**Search over pressure for the volume per atom of Sb2TeS2 (I4/mmm)**

Calculations with PBE in VASP were used to find the pressure at which the volume per atom of Sb2TeS2 (I4/mmm) came to 25.132 Å³, to within 0.090 Å³. Runs were available for 0, 1, 2 and 3 GPa, and only for these.

The run at 0 GPa came first and yielded 25.928 Å³. It is known that pressure lowers the volume per atom. With the value too high, 1 GPa was chosen next and gave 25.402 Å³. A further step in the same direction, to 2 GPa, gave 24.943 Å³. Neither 1 GPa nor 2 GPa gave a result within the tolerance, although the target of 25.132 Å³ lay between their results and no available setting lay between them. The closest result was 24.943 Å³, for 2 GPa. A straight line between the two results reached the target at about 1.6 GPa.